## Dependence of the volume per atom of TiS3 (P2_1/m) on strain along [100] under uniaxial stress

At what strain along [100] under uniaxial stress does the volume per atom of TiS3 (P2_1/m) reach 18.25 Å³ within 0.03 Å³? Runs with r2SCAN+rVV10 in the unnamed code settle this. Calculations are available only at -2.4, -1.2, 0, +1.2 and +2.4 %, so the answer must be chosen from these settings.

In the first run, at -1.2 %, the value obtained is 18.41 Å³. It is known that stretching a crystal usually gives it more volume. The present value is too high, so the search moves to -2.4 % and obtains 18.24 Å³. This meets the target of 18.25 Å³ within the tolerance, and no further runs are needed. Interpolation between the runs puts the exact value of 18.25 Å³ at about -2.33 %.